We are looking for a crystal among 13 crystals of space group R-3m whose volume per atom is 27.9 Å³ to within 0.9 Å³. The volume per atom is calculated for one candidate after another, using PBE in VASP.

To guide the search, we can use the mean atomic mass of each candidate, which is already known and given in the table.

```
candidate    mean atomic mass (u)
Hg4Te3Se                   158.02
PrMg2Ni9                    59.81
Al4Cu                       34.29
Li3NbGa3O8                  30.06
CsNaCl2                     56.70
CaCdI2F2                    74.05
CsNaF2                      48.47
Mg2Ni3B                     39.25
LaCeH6                      35.63
CaLi4CdSi2                  29.55
RbNaF2                      36.61
CaLu2In7Ni2                109.26
Co3Pd2                      77.93
```

For crystals of space group R-3m, earlier results show that the mean atomic mass and the volume per atom mostly rise together, so that a higher mean atomic mass goes with a larger volume per atom. We used this trend to pick the next candidate. First we calculate Li3NbGa3O8, which gives 10.5 Å³. Since we are below the target, we look for a higher mean atomic mass. For CaLu2In7Ni2 it is 109.26 u, and the result is 23.0 Å³. That is too low. The next candidate should have a higher mean atomic mass, so we choose Hg4Te3Se, with 158.02 u, and obtain 27.8 Å³. That matches the target of 27.9 Å³, and so this crystal is the one sought. The search took three runs in total.